This report tracks a search among 8 crystals of space group Pmm2 that contain oxygen for a band gap of 1.682 eV within 0.050 eV, using RPBE in SIESTA 5.4.2, one candidate per run. The crystal structures were relaxed beforehand with PBE.

The mean atomic mass of each candidate is already known:

| candidate | mean atomic mass (u) |
|---|---|
| Ta2O5 | 63.13 |
| HfTiPb2O6 | 73.68 |
| Zr2HfSiO8 | 43.08 |
| AlGaCo2Ag2O6 | 43.86 |
| Zr2HfTiO8 | 44.73 |
| Ba2HfTiO6 | 59.70 |
| Zr2HfGeO8 | 46.80 |
| Ba2TiSnO6 | 53.72 |

The choice is guided by earlier results for crystals of space group Pmm2 that contain oxygen: there, a higher mean atomic mass mostly means a larger band gap.

Run 1, Zr2HfGeO8: 1.008 eV. Too low. We move to a higher mean atomic mass and take Ba2TiSnO6 (53.72 u), which gives 1.673 eV. The target of 1.682 eV is met, and the search ends with this crystal.